Search among films that contain molybdenum for a target maximum atomic spin moment

A maximum atomic spin moment of 2.632 μB, within 0.100 μB, is looked for among 10 films that contain molybdenum. Candidates are calculated singly with PBE in FLEUR. All structures had been relaxed beforehand, with PBEsol.

Values of density of states near the Fermi level, known for each candidate from previous calculations, are summarised in the following table.

| candidate | crystal structure | film | DOS within 0.2 eV of the Fermi level (states/eV per atom) |
|---|---|---|---|
| Fe2CoMo(110) | – | 8 Å, Mo at the surface | 1.215 |
| FeMo2(11-20) | CdI2 type | 10.9 Å | 0.839 |
| Nb2Mo3Si10(100) | – | 8 Å, Nb at the surface | 0.622 |
| MnMo(010) | Cmmm | 12.7 Å | 1.104 |
| Co3Mo(111) | Cu3Au type | 8.2 Å | 1.153 |
| TiWMoSi6(001) | – | 10 Å, Ti at the surface | 0.583 |
| Fe3Co5Mo2(110) | – | 10 Å, Mo at the surface | 1.130 |
| Fe2Co3Mo(010) | – | 12 Å, Mo at the surface | 1.192 |
| Fe3Ni2Mo3(111) | – | 8 Å, Mo at the surface | 1.106 |
| V2Mo3Si10(100) | – | 8 Å, V at the surface | 0.614 |

Previous calculations on films that contain molybdenum mostly show a larger maximum atomic spin moment for those with a higher density of states near the Fermi level. The search was guided accordingly.

A first calculation for Nb2Mo3Si10(100) yields 0.001 μB. With the result below the target, Fe2Co3Mo(010) is calculated next, as its density of states near the Fermi level of 1.192 states/eV per atom is higher. This yields 2.602 μB. This crystal is therefore the one that was sought, and the search ends after two runs.